Goal: find the biaxial strain in the (100) plane at which the band gap of YVO4 (I4_1/amd) reaches 4.600 eV, within 0.007 eV. We run HSE06 calculations in VASP. The only settings we can calculate are -2, -1, 0, +1 and +2 %.

We begin with 0 %, which yields 4.557 eV. Too low so far, and the direction is unclear from a single run. We add a run at +1 %: 4.523 eV. From the last two runs a straight line gives roughly -1.3 %. We take -1 % as the nearest setting. Result: 4.596 eV. The result falls within the tolerance, and the search ends.